Crystals of space group Imma that contain molybdenum: screening by density

This section searches 8 crystals of space group Imma that contain molybdenum for one whose density is 11.0 g/cm³, within 0.3 g/cm³. Each candidate is calculated separately with MACE-MPA-0 in MACE. The table below lists each candidate together with its mean atomic mass, which is already known.

| candidate | mean atomic mass (u) |
|---|---|
| WMo | 139.9 |
| AlCuMo | 62.2 |
| ZrWMo | 123.7 |
| WMoN | 97.9 |
| WMoO6 | 47.0 |
| TiMoN | 52.6 |
| MoSnSe4 | 88.4 |
| MoSnS4 | 57.1 |

Previous results for crystals of space group Imma that contain molybdenum show mean atomic mass and density rising together in most cases, those with a higher mean atomic mass having a higher density. This was used to direct the search. The first calculation, for MoSnS4, yields a density of 4.3 g/cm³. The result lies below the target, so ZrWMo, whose mean atomic mass is higher at 123.7 u, is calculated next. It yields 11.1 g/cm³. Its value lies within the tolerance, and it is thus the crystal sought.